The search covers 10 crystals of three elements. For each candidate, GPAW calculates the minimum direct gap with RPBE+D3. The target is 1.261 eV, with a tolerance of 0.090 eV. Structure relaxation was done in a separate step with PBE+D3(BJ).

The table below gives the known mean atomic mass of each candidate.

| candidate | mean atomic mass (u) |
|---|---|
| Ga3InS4 (P3m1) | 56.53 |
| AlGa5N6 (P-6m2) | 38.30 |
| SiPbCl6 (C2) | 56.00 |
| SnSeS (P3m1) | 76.58 |
| BiSbTe3 (R3m) | 142.71 |
| BiSbS3 (Pnma) | 85.38 |
| In4Se3S (Pmn2_1) | 91.03 |
| AlB3N4 (Pmm2) | 14.43 |
| LiCuBr2 (P-4m2) | 57.57 |
| MgSnO2 (P4mm) | 43.75 |

Among crystals of three elements, a higher mean atomic mass mostly goes with a smaller minimum direct gap. The search uses this to choose the next candidate.

1. The first calculation is for SiPbCl6. The minimum direct gap is 3.728 eV.
2. The result lies above the target. The search moves to a higher mean atomic mass. The next candidate is BiSbTe3, with 142.71 u. It yields 0.169 eV.
3. The value is too low. BiSbS3 is calculated next, because its mean atomic mass of 85.38 u is lower. The result is 1.219 eV.

This crystal is the one that was looked for. The search ends here.